Which biaxial strain in the (0001) plane brings BiTe (R-3m) to the wanted strain normal to the plane?

At which biaxial strain in the (0001) plane does the strain normal to the plane of BiTe (R-3m) come to −1.57 %, within 0.20 %? We run vdW-DF-cx calculations in SIESTA to find out. At present the workflow accepts just the settings -1, -0.5, +0.5 and +1 %.

We begin with a run at −0.5 %, which gives 0.83 %. The current value is too high, and a crystal that is stretched in a plane usually gets thinner across it. The next run therefore uses +0.5 % and returns −0.88 %. A linear estimate from the last two runs puts the target near +0.90 %. We run the nearest available setting, +1 %, and get −1.64 %. The value is close enough to −1.57 %, so no further runs follow.